Among 10 crystals of space group R3 that contain sulfur, one was sought whose formation energy came to -0.578 eV/atom, to within 0.010 eV/atom. The candidates were calculated one by one with PBEsol, using the unnamed code. Previous calculations supplied the volume per atom of all candidates, which are set out in the following table.

| candidate | volume per atom (Å³) |
|---|---|
| Al3InS6 | 18.2 |
| Mg2GeSnS6 | 19.8 |
| AlGaIn2S6 | 19.7 |
| NbAgS3 | 20.0 |
| Ni3SO6 | 9.0 |
| Al2GaInS6 | 18.4 |
| LiTa2AgS6 | 19.0 |
| Hg6Se5S | 28.2 |
| Cd6Se5S | 27.5 |
| Zn6Se5S | 21.8 |

In choosing among the candidates, use was made of earlier results for crystals of space group R3 that contain sulfur: those with a larger volume per atom had mostly shown a higher formation energy.

For Mg2GeSnS6, the first candidate, the formation energy was -0.754 eV/atom. The result fell short of the target, and a candidate with a larger volume per atom was chosen, Zn6Se5S at 21.8 Å³. This gave -0.688 eV/atom. The value lay below the target. The next candidate therefore had a larger volume per atom: Cd6Se5S, with 27.5 Å³, which gave -0.579 eV/atom. This crystal was therefore the one sought, and the search ended after three runs.